Films with (10-10) faces: selection by surface energy

This search looks for a crystal among 16 films with (10-10) faces whose surface energy comes to 3.6 J/m², to within 0.1 J/m². Each is calculated in turn with PBEsol in GPAW 26.7.0.

For each candidate, mean nearest-neighbour distance is already known from earlier calculations:

```json
[
  {"candidate": "Ta2NbP3(10-10)", "crystal structure": "P-62m", "film": "4.9 Å", "mean nearest-neighbour distance (Å)": 2.4940},
  {"candidate": "AuPt(10-10)", "crystal structure": "R-3m", "film": "5.7 Å", "mean nearest-neighbour distance (Å)": 2.7119},
  {"candidate": "CoTe(10-10)", "crystal structure": "NiAs type", "film": "13.3 Å", "mean nearest-neighbour distance (Å)": 2.5218},
  {"candidate": "Al2Cu(10-10)", "crystal structure": "CdI2 type", "film": "12.3 Å", "mean nearest-neighbour distance (Å)": 2.4849},
  {"candidate": "Al3Pt2(10-10)", "crystal structure": "P-3m1", "film": "3.6 Å", "mean nearest-neighbour distance (Å)": 2.4693},
  {"candidate": "CuAuSn2(10-10)", "crystal structure": "P-3m1", "film": "14.7 Å", "mean nearest-neighbour distance (Å)": 2.6414},
  {"candidate": "Ru(10-10)", "crystal structure": "hcp", "film": "7.0 Å", "mean nearest-neighbour distance (Å)": 2.5955},
  {"candidate": "TaNb2N3(10-10)", "crystal structure": "R32", "film": "4.4 Å", "mean nearest-neighbour distance (Å)": 2.0925},
  {"candidate": "CuPt(10-10)", "crystal structure": "R-3m", "film": "3.9 Å", "mean nearest-neighbour distance (Å)": 2.5306},
  {"candidate": "Hf2TiN3(10-10)", "crystal structure": "P-3m1", "film": "5.4 Å", "mean nearest-neighbour distance (Å)": 2.0223},
  {"candidate": "CsCdBr3(10-10)", "crystal structure": "P6_3/mmc", "film": "13.2 Å", "mean nearest-neighbour distance (Å)": 2.9387},
  {"candidate": "RhB(10-10)", "crystal structure": "NiAs type", "film": "5.8 Å", "mean nearest-neighbour distance (Å)": 2.0496},
  {"candidate": "Sc2In(10-10)", "crystal structure": "P6_3/mmc", "film": "12.9 Å", "mean nearest-neighbour distance (Å)": 2.9249},
  {"candidate": "VP(10-10)", "crystal structure": "NiAs type", "film": "5.4 Å", "mean nearest-neighbour distance (Å)": 2.3397},
  {"candidate": "TiTa2C3(10-10)", "crystal structure": "P-3m1", "film": "5.4 Å", "mean nearest-neighbour distance (Å)": 2.0175},
  {"candidate": "V2C(10-10)", "crystal structure": "CdI2 type", "film": "9.9 Å", "mean nearest-neighbour distance (Å)": 1.9875}
]
```

Earlier results for films with (10-10) faces show that a larger mean nearest-neighbour distance mostly comes with a lower surface energy. This guides the choice of candidate.

Starting point Al3Pt2(10-10), result 2.1 J/m².

The result is below target, so RhB(10-10), with a smaller mean nearest-neighbour distance of 2.0496 Å, is next. It gives 2.7 J/m².

Result too low. Next candidate V2C(10-10), mean nearest-neighbour distance 1.9875 Å, smaller than before. Result 3.6 J/m².

Match found after three runs: this is the crystal that was sought.